## Screening films with (110) faces by electron affinity

This search asks which of 11 films with (110) faces has an electron affinity of 2.9 eV, within 0.1 eV. We calculate the electron affinity with LDA in CP2K, one candidate at a time. The table below shows the band gap of each candidate, as found in earlier calculations.

| candidate | crystal structure | film | band gap (eV) |
|---|---|---|---|
| InBi(110) | zinc blende | 4.7 Å | 0.791 |
| MgO(110) | rock salt | 8.8 Å | 1.844 |
| In2SbAs(110) | I-42d | 8.9 Å | 0.784 |
| GaN(110) | zinc blende | 8.0 Å | 1.539 |
| LaSO(110) | Cmce | 5.4 Å | 1.915 |
| Ga2Cu2Te3Se(110) | – | 8 Å, Se at the surface | 0.970 |
| SiGe(110) | zinc blende | 9.8 Å, H-capped | 1.046 |
| CdGeAs2(110) | I-42d | 4.2 Å | 1.006 |
| Na2Se(110) | antifluorite | 9.7 Å | 1.942 |
| TiO2(110) | rutile | 9.7 Å | 1.387 |
| ZnTe(110) | zinc blende | 12.8 Å | 1.794 |

In earlier results, films with (110) faces whose band gap is larger mostly show an electron affinity that is smaller. The choice of candidates relies on this.

We start with GaN(110), whose electron affinity comes out as 4.5 eV. To bring the value down, the next candidate is LaSO(110), with a larger band gap of 1.915 eV. It gives 2.1 eV. From a straight line through the last two points, the target lies at a band gap near 1.790 eV. The nearest remaining crystal, ZnTe(110) at 1.794 eV, returns 3.4 eV. A linear estimate through the last two results gives a band gap of about 1.841 eV for the target. MgO(110), at 1.844 eV, comes closest among those left and yields 2.9 eV. That matches the target of 2.9 eV within the tolerance, and the search ends after four runs.